This experiment determines, with PBE in VASP, the pressure at which Zr5CuPb3 (P6_3/mcm) has a lattice parameter a within 0.003 Å of 8.771 Å. Calculations can be carried out at the following settings only: 0, 0.5, 1 and 2 GPa.

The first run is made at 0 GPa and gives 8.784 Å. The current result is too high. It is known that pressure usually shortens the lattice parameters, so the search moves to 1 GPa, where the value is 8.758 Å.

A straight line through the last two runs reaches the target at about 0.50 GPa. The nearest available setting is 0.5 GPa, which gives 8.771 Å. The value is within the tolerance, which ends the search after three runs.